The formation energy is to be -1.23 eV/atom, within 0.05 eV/atom, for one of 13 crystals that contain indium. Candidates are calculated singly with PBE, using GPAW 26.7.0.

The following table lists the mean nearest-neighbour distance for each candidate, taken from earlier calculations.

| candidate | structure | mean nearest-neighbour distance (Å) |
|---|---|---|
| InCd2SbS4Br2 | Cm | 2.61 |
| Ga3InSb3As | Amm2 | 2.62 |
| AlInP2 | Cm | 2.43 |
| In4As3P | Pmm2 | 2.63 |
| ScIn2BN4 | Pm | 1.86 |
| Li6AlIn5 | P3m1 | 2.88 |
| Sc2InN3 | I4/mmm | 2.23 |
| GaIn5As6 | Pm | 2.61 |
| LuIn2Ge | P4/mmm | 3.05 |
| YSc2InN4 | Cmmm | 2.32 |
| InSn | NiAs type | 3.12 |
| InCuAuPd | P3m1 | 2.66 |
| ScAl2InO6 | Imm2 | 1.95 |

We are guided by earlier results for crystals that contain indium: where the mean nearest-neighbour distance is larger, the formation energy is mostly higher as well.

1. Candidate 1 is Ga3InSb3As, with a formation energy of -0.19 eV/atom.
2. The result is too high, so a crystal with a smaller mean nearest-neighbour distance comes next: ScAl2InO6, with a mean nearest-neighbour distance of 1.95 Å. It gives -2.65 eV/atom.
3. A linear estimate from the last two results gives a mean nearest-neighbour distance of roughly 2.34 Å. The closest remaining candidate is YSc2InN4, at 2.32 Å, which gives -1.24 eV/atom.

YSc2InN4 meets the target with -1.24 eV/atom, after three runs.